Among 10 crystals of space group I-4, the one with an effective electron mass of 0.09 mₑ, within 0.02 mₑ, is sought. The effective electron mass is calculated for one candidate at a time with LDA in CP2K. The following table lists the minimum direct gap of the candidates as determined in earlier calculations.

\begin{tabular}{lr}
\hline
candidate & minimum direct gap (eV) \\
\hline
BPO4 & 8.05 \\
ZnGa2Se4 & 1.38 \\
ZnAlGaSe4 & 1.84 \\
AlGaAg2Te4 & 0.67 \\
ZnCuAgGeS4 & 0.35 \\
YGaCu2S4 & 1.40 \\
Al2CdTe4 & 1.84 \\
MgAlGaSe4 & 2.13 \\
MgCdGe2P4 & 1.39 \\
Zr2SiGeO8 & 4.22 \\
\hline
\end{tabular}

The choice of the next candidate was guided by earlier results for crystals of space group I-4, according to which the effective electron mass mostly rises with the minimum direct gap.

For YGaCu2S4, the first candidate, the effective electron mass is calculated to be 0.27 mₑ. This result is too high, so a crystal with a smaller minimum direct gap is taken next: AlGaAg2Te4, with a minimum direct gap of 0.67 eV. It gives 0.07 mₑ. As this value lies within the tolerance of the target, the search among the crystals was concluded with this candidate.